# Finding the share of O replaced by P that gives La2O3 (P-3m1) a chosen lattice parameter c

We want the lattice parameter c of La2O3 (P-3m1) to come to 7.1019 Å, give or take 0.0500 Å, by changing the share of O replaced by P. Each run is a calculation with PBE in the unnamed plane-wave code. Only the following settings are available for runs: 0, 5.56, 11.11 and 16.67 %.

Starting at 11.11 %, we find 6.2548 Å. Too low, but a single point says nothing about the slope. We therefore run at 0 %, which gives 6.1882 Å. The last step went the wrong way, so we try 16.67 %, on the other side. This gives 7.1078 Å. We can stop here: at 16.67 % the value is 7.1078 Å, close enough to the target of 7.1019 Å. Between the runs, interpolation puts the exact target of 7.1019 Å at about 16.63 %.